### What biaxial strain in the (100) plane gives KLaRu2O6 (P4/mmm) the mean nearest-neighbour distance we want?

At which biaxial strain in the (100) plane does the mean nearest-neighbour distance of KLaRu2O6 (P4/mmm) reach 2.114 Å, give or take 0.002 Å? Calculations with SevenNet-l3i5 in SevenNet can answer that. Only -3, -2, -1 and 0 % are available as settings for the runs.

A first calculation at -3 % yields 2.104 Å. The value so far is too low. Since stretching a crystal usually moves its atoms apart, the next setting to try is -2 %, which gives 2.115 Å. This meets the target of 2.114 Å within the tolerance, so no further runs are needed. In all, the search took two runs. Between the runs, an interpolation puts the exact value of 2.114 Å at about -2.09 %.